NbNi3 (I4/mmm): finding the strain along [001] under uniaxial stress that gives a chosen mean nearest-neighbour distance

The aim here is to find the strain along [001] under uniaxial stress that gives NbNi3 (I4/mmm) a mean nearest-neighbour distance of 2.533 Å, within 0.002 Å. I ran the calculations with r2SCAN in VASP 6.6.1. The settings are limited to -2, -1, 0, +1 and +2 %, so any run has to use one of them.

At 0 %, the first run gave 2.549 Å. The result lies above the target, but one run says nothing about the direction, so I added a run at +2 %. That gave 2.533 Å. Since this lies within the tolerance, no further runs were needed. The search took two runs in total.